### Finding the biaxial strain in the (001) plane that gives In3Sb2As (Imm2) a chosen density

At which biaxial strain in the (001) plane does the density of In3Sb2As (Imm2) come to 5.580 g/cm³, within 0.005 g/cm³? Calculations with r2SCAN+D3(BJ)-ATM in the unnamed code give the answer. Keep in mind that runs exist for 0, +0.75, +1.5 and +2.25 % only.

A first calculation at 0 % yields 5.652 g/cm³.

At this point the result is too high. It is known that stretching a crystal usually lowers its density. The search therefore continues with +0.75 %, and the value becomes 5.615 g/cm³.

From a linear estimate based on the last two runs, the target should lie at about +1.46 %. Running at +1.5 %, the closest available setting, gives 5.581 g/cm³.

The result lies within the tolerance, and no further runs are needed.